Using PET-OMat-S in UPET 0.3.1, we look for the pressure that brings the lattice parameter c of Pd2Pt2Si3Ge (Pm) to 5.9373 Å, within 0.0090 Å. Keep in mind that the settings are fixed in advance. Only 0, 5, 10, 15 and 20 GPa can be used.

The first run, at 0 GPa, gives 6.0865 Å. We know that pressure usually shortens the lattice parameters. With the current value too high, this points to 10 GPa as the next setting, which gives 5.9746 Å. If we draw a straight line through the last two results, it meets the target at roughly 13.3 GPa. We use the closest setting, 15 GPa, and obtain 5.9351 Å. With this result close enough to 5.9373 Å, the search ends after three runs.